## Tuning the mean nearest-neighbour distance of RbTl2Bi (Heusler): a search over biaxial strain in the (001) plane

Runs with PBE in GPAW are used to determine the biaxial strain in the (001) plane at which RbTl2Bi (Heusler) has a mean nearest-neighbour distance of 3.595 Å, within 0.001 Å. The settings open to calculation are limited to -0.8, 0, +0.8 and +1.6 %.

A first run at 0 % yields 3.591 Å. At this stage the result is too low. It is known that stretching a crystal usually moves its atoms apart, so the search moved to +1.6 %, which gave 3.605 Å. A linear estimate from the last two runs puts the target at roughly +0.46 %. The closest setting available is +0.8 %, and it gives 3.597 Å. No available setting reaches 3.595 Å within the tolerance. The adjacent settings 0 % and +0.8 % give results on either side of it. Setting +0.8 % is the closer, with 3.597 Å, and a linear estimate between the two gives about +0.53 %.

All runs described above are listed below in the order in which they were carried out.

| strain (%) | mean nearest-neighbour distance (Å) |
|---|---|
| 0 | 3.591 |
| 1.6 | 3.605 |
| 0.8 | 3.597 |